Which of 10 crystals that contain magnesium has a minimum direct gap of 3.58 eV, within 0.09 eV? The minimum direct gap is determined for one candidate at a time with GPAW using RPBE.

The volume per atom of each candidate is known from earlier calculations and is listed in the following table.

```
candidate         structure  volume per atom (Å³)
MgZnO2                 P3m1                12.679
Mg2TiSiO6                R3                10.049
MgHgS2                P-4m2                25.844
Mg2ZnO3               P-3m1                10.100
MgTiO3     cubic perovskite                11.562
MgTe               wurtzite                35.517
Mg3ZnO4               Pm-3m                10.058
MgPbTeSe               P3m1                38.843
MgSnTeSe               P3m1                35.836
MgS               rock salt                18.323
```

Since earlier results for crystals that contain magnesium show that those with a larger volume per atom mostly have a smaller minimum direct gap, the volume per atom of each candidate offered a guide to where its minimum direct gap would lie. Beginning with MgTe, one obtains a minimum direct gap of 2.44 eV. Too low a result leads next to MgS, whose volume per atom of 18.323 Å³ is smaller, and the calculation gives 3.58 eV. The crystal thus satisfies the requirement, and the search concluded after two runs.